Which of 10 crystals of space group Pm-3m has a volume per atom of 13.90 Å³, to within 0.60 Å³? To answer this, candidates are calculated one after another with PBEsol+D3(BJ) in VASP 6.6.1.

Known values of the mean atomic mass are listed for each candidate in the table below.

\begin{tabular}{lr}
\hline
candidate & mean atomic mass (u) \\
\hline
Sb & 121.76 \\
Ga & 69.72 \\
Se & 78.97 \\
B & 10.81 \\
As & 74.92 \\
Sr3SnO & 79.51 \\
P & 30.97 \\
LaRh3C & 91.93 \\
Mn3SnN & 59.51 \\
Au & 196.97 \\
\hline
\end{tabular}

The choice of candidates is guided by earlier results for crystals of space group Pm-3m, in which a higher mean atomic mass mostly accompanies a larger volume per atom.

The first candidate is Sb, with a calculated volume per atom of 27.79 Å³. Since the result is too high, the search moves to a lower mean atomic mass. The candidate B, whose mean atomic mass is 10.81 u, gives 6.52 Å³. A linear estimate from the last two results places the target near a mean atomic mass of 49.31 u. The nearest remaining candidate is Mn3SnN, with 59.51 u, which yields 10.91 Å³. Drawing a straight line through the two most recent results, one expects the target at a mean atomic mass of roughly 92.68 u. Among those left, LaRh3C (91.93 u) is nearest, and its result is 14.39 Å³. Accordingly, this is the crystal sought, and the search is concluded.